# Crystals that contain scandium with a desired minimum direct gap

Among 15 crystals that contain scandium, we seek one with a minimum direct gap of 2.725 eV ± 0.100 eV, computing candidates in turn with optB88-vdW using SIESTA.

From earlier calculations, the candidates have the following formation energies:

| candidate | formation energy (eV/atom) |
|---|---|
| ScInN2 (P4/mmm) | -1.124 |
| ScAuO2 (P6_3/mmc) | -2.534 |
| LiLu4ScS8 (F-43m) | -2.201 |
| Sr2ScNbO6 (Fm-3m) | -3.535 |
| ScSbTeSe2 (R3m) | -1.008 |
| Sc2Ge2Te5 (P-3m1) | -0.754 |
| LiScO2 (P4_12_12) | -3.205 |
| ScRhTe (half-Heusler) | -1.044 |
| ScTi2AgO6 (I-42m) | -2.960 |
| CuScO2 (P6_3/mmc) | -2.689 |
| LuScCl2O2 (P4mm) | -3.330 |
| YScIn2N4 (Pmm2) | -1.126 |
| Y6ScInN8 (P2/m) | -1.947 |
| KScZr2O6 (P4/mmm) | -3.327 |
| Sc2InN3 (P-3m1) | -1.580 |

For crystals that contain scandium, earlier results link a higher formation energy mostly to a smaller minimum direct gap. This guides the selection.

First, LiLu4ScS8 is calculated: 1.924 eV.

To raise the result, the next candidate has a lower formation energy: ScTi2AgO6 at -2.960 eV/atom, yielding 1.785 eV.

The step to ScTi2AgO6 went the wrong way, showing that the formation energy is not all that counts. We continue. To raise the result, the next candidate has a lower formation energy: Sr2ScNbO6 at -3.535 eV/atom, yielding 2.662 eV.

The search stops here: this is the crystal sought.